Finding a target elastic constant C44 among crystals that contain antimony

The aim is to find, among 12 crystals that contain antimony, one with an elastic constant C44 of 81 GPa (tolerance 1 GPa). Each candidate is calculated in turn with SevenNet-l3i5 in SevenNet 0.13.0.

The table lists the formation energy for each candidate, from previous calculations.

| candidate | structure | formation energy (eV/atom) |
|---|---|---|
| GaTlSb2 | P-4m2 | -0.02 |
| GeSb2S4 | R-3m | -0.10 |
| AlInSbP | P3m1 | -0.24 |
| InCoAu2Sb | P3m1 | 0.18 |
| CdSbO3 | R3 | -1.21 |
| CuPtSb | half-Heusler | -0.28 |
| AlCdSbSe | R3m | -0.44 |
| Cu6SnSb | P4/mmm | 0.05 |
| Al2GaSbAs2 | I-4m2 | -0.32 |
| TaAg2SbO6 | R-3 | -1.45 |
| Cs3K2AgSb2 | R-3m | -0.41 |
| CdSnSb2 | R3m | -0.02 |

Earlier results for crystals that contain antimony show that those with a higher formation energy mostly have a lower elastic constant C44. That guides the choice here.

The calculated elastic constant C44 of GeSb2S4, the first candidate, is 4 GPa. That is below target. Next is TaAg2SbO6, with a lower formation energy of -1.45 eV/atom. Result: 80 GPa. That is close enough to 81 GPa to be within the tolerance, so this crystal is the one sought.